Biaxial strain in the (0001) plane needed to reach a target density in MgZn4O5 (R3m)

We look for the biaxial strain in the (0001) plane at which the density of MgZn4O5 (R3m) equals 4.92 g/cm³, allowing a tolerance of 0.01 g/cm³. The answer comes from calculations with rigid-ion Morse in LAMMPS. The data set covers the settings 0, +1.5, +3 and +4.5 % and no others.

A first calculation at 0 % yields 5.17 g/cm³. Because stretching a crystal usually lowers its density, a result that is too high tells us which side to search on. The next run uses +3 % and gives 5.00 g/cm³. The last two results, joined by a straight line, reach the target at about +4.4 %. Taking the nearest available setting, +4.5 %, gives 4.92 g/cm³. Since this lies within the tolerance, the search is finished.